At what number of layers does the band gap of BN (P-6m2) equal 4.46 eV to within 0.02 eV? This is determined by PBE calculations in GPAW 26.7.0. Before the calculations reported here, each structure was relaxed using rev-vdW-DF2. The set of permitted settings is restricted to 1, 2, 3 and 5 layers.

A first calculation at 1 layer returns 4.67 eV. An extreme setting was used first and gave a value above the target. The search is thus confined to the settings on the opposite side, of which 3 layers is taken next. It yields 4.41 eV. Since the target is bracketed by the runs at 1 layer and 3 layers, an intermediate setting, 2 layers, is tried next. It gives 4.46 eV. The deviation from 4.46 eV is within the tolerance. The search is complete after three runs.